We search 12 crystals that contain chlorine for a density of 3.26 g/cm³, within 0.20 g/cm³. Each candidate is calculated in turn with PBE in VASP 6.6.1. Each candidate is listed below with its known mean atomic mass.

```
candidate          mean atomic mass (u)
Mg2NCl (R-3m)                      24.5
Sr2Cl (I4/mmm)                     70.2
Ge3Cl (Fm-3m)                      63.3
RuH4Cl (P4/mmm)                    23.4
Pt2B2Cl (I4/mmm)                   89.4
Zn3Cl2 (R-3m)                      53.4
LiCl2 (P6/mmm)                     25.9
LiMgCl2 (P1)                       25.5
Be3B2Cl3 (P4/mmm)                  19.4
Y2SiClF (P3m1)                     52.1
Tl3ICl2 (P4/mmm)                  135.2
Al2HCl (R-3m)                      22.6
```

Earlier results for crystals that contain chlorine show that those with a higher mean atomic mass mostly have a higher density. This guides the choice of candidate.

Tl3ICl2 is calculated first. It gives 6.79 g/cm³.

Too high. The next candidate should have a lower mean atomic mass. Pt2B2Cl, at 89.4 u, gives 10.28 g/cm³.

For Pt2B2Cl, the value moved away from the target, contrary to the rule of thumb. The mean atomic mass alone does not decide the result. We continue. Since the result is too high, Be3B2Cl3 comes next. Its mean atomic mass of 19.4 u is lower. The calculation gives 2.01 g/cm³.

The last two results define a straight line. It meets the target at a mean atomic mass of about 30.0 u. LiCl2, at 25.9 u, is nearest among those left. It yields 1.82 g/cm³.

The calculation for LiCl2 moved away from the target. So the rule based on the mean atomic mass does not always hold. The search proceeds. Since the result is too low, Zn3Cl2 comes next. Its mean atomic mass of 53.4 u is higher. The calculation gives 4.25 g/cm³.

A straight line through the last two results puts the target at a mean atomic mass of about 42.2 u. Of the crystals left, Y2SiClF comes nearest, with 52.1 u. It gives 3.19 g/cm³.

This meets the target of 3.26 g/cm³, so the search ends here.